We search for the biaxial strain in the (001) plane that sets the density of Mg3Zn3Cd2O8 (Cm) to 5.00 g/cm³ within 0.01 g/cm³. Each run uses PBEsol in VASP. Calculations are available only at -1.6, -0.8, 0, +0.8 and +1.6 %.

The initial setting is -1.6 %. It yields 5.07 g/cm³. The result to date is too high. The next step follows from the fact that stretching a crystal usually lowers its density. Setting 0 % gives 5.01 g/cm³. With this result inside the tolerance, the search stops.